We look for a crystal among 15 crystals that contain gallium with a maximum zone-centre phonon frequency without LO shift of 349.9 cm⁻¹, to within 20.0 cm⁻¹. Each run covers one candidate, with optB88-vdW in SIESTA 5.4.2. The table lists the volume per atom of each candidate as obtained in earlier calculations.

| candidate | structure | volume per atom (Å³) |
|---|---|---|
| GaCo | CsCl type | 12.09 |
| GaBP2 | P-4m2 | 16.29 |
| GaCuSe2 | I-42d | 23.25 |
| GaInS2 | P-6m2 | 24.63 |
| Mg2VGaP4 | I-4 | 22.73 |
| GaAs | zinc blende | 24.08 |
| GaS | P6_3/mmc | 22.32 |
| Li2GaRh | F-43m | 13.60 |
| GaInN2 | R-3m | 11.66 |
| Li2GaIr | F-43m | 13.61 |
| GaInAsP | P3m1 | 25.45 |
| GaBN2 | R3m | 8.90 |
| GaN | wurtzite | 11.87 |
| YGaN2 | R-3m | 12.34 |
| GaInAs2 | P3m1 | 26.95 |

Among crystals that contain gallium, a larger volume per atom has mostly gone with a lower maximum zone-centre phonon frequency without LO shift in earlier results, and the choice follows this.

The first candidate is GaN, with a maximum zone-centre phonon frequency without LO shift of 654.9 cm⁻¹. Since the value is too high, we pick GaS, whose volume per atom is larger at 22.32 Å³. The result is 356.7 cm⁻¹. This crystal fits the target within tolerance, so the search stops here.